### Control of the Young's modulus of NiAs (NiAs type) by the pressure

We ask at which pressure the Young's modulus of NiAs (NiAs type) reaches 153 GPa within 1 GPa, and answer this with PBEsol calculations in VASP. We compute this quantity only at 0, 2, 4 and 8 GPa.

Starting at 0 GPa, we obtain a value of 144 GPa. Because the first run sits at an extreme setting and its value falls short of the target, every remaining candidate lies on one side. The next run uses 4 GPa and yields 153 GPa. With this value inside the tolerance around the target of 153 GPa, the search concludes.